Out of 9 crystals of space group I4/m, I looked for one with a density of 5.9 g/cm³, within 0.1 g/cm³. Each candidate was calculated in turn using PBEsol in Quantum ESPRESSO. The mean atomic mass of each candidate is already known and is listed in the table below.

| candidate | mean atomic mass (u) |
|---|---|
| CsScTl2F6 | 70.1 |
| CsRb2ScF6 | 46.3 |
| ZrTi4N5 | 35.3 |
| Nb5Te4 | 108.3 |
| Zr5CN4 | 52.4 |
| Nb5Se4 | 86.7 |
| Sr2CdTeS6 | 60.8 |
| Sr2HfRuO6 | 55.1 |
| Nb5S4 | 65.9 |

The choice of candidates was guided by earlier results for crystals of space group I4/m, in which a higher mean atomic mass is mostly accompanied by a higher density.

1. The search started with Sr2CdTeS6, giving a density of 4.2 g/cm³.
2. The value is below the target, so the next candidate has a higher mean atomic mass. This is Nb5Se4 (86.7 u), which gives 7.9 g/cm³.
3. The last two results give a linear estimate of about 72.7 u for the mean atomic mass. Among those left, CsScTl2F6 comes nearest at 70.1 u, and its result is 5.9 g/cm³.

This is close enough to 5.9 g/cm³ to meet the tolerance, so this crystal is the one that was wanted.